Among 11 crystals of space group I4/mmm, one with a volume per atom of 11.6 Å³, within 0.6 Å³, was sought. Candidates were calculated one after another with PBE, using VASP.

The candidates are listed below with their known mean atomic mass.

```
candidate  mean atomic mass (u)
Au                       196.97
SrMg3O4                   28.07
Ga2SeS3                   52.43
NbC2                      38.98
LuRu2Si2                  86.66
NaTaO2                    58.98
SnPb3S4                  108.57
KCd2                      87.97
In4B2As                   79.40
Zr2PdN4                   49.27
GeSb2                    105.38
```

Earlier results for crystals of space group I4/mmm showed that those with a higher mean atomic mass mostly had a larger volume per atom, and this guided the choice of candidates. The search began with GeSb2, which gave 26.0 Å³. To bring the value down, SrMg3O4 was calculated next, its mean atomic mass being 28.07 u and thus lower. The result was 12.1 Å³. The result for SrMg3O4, 12.1 Å³, met the target, so no further candidates were calculated.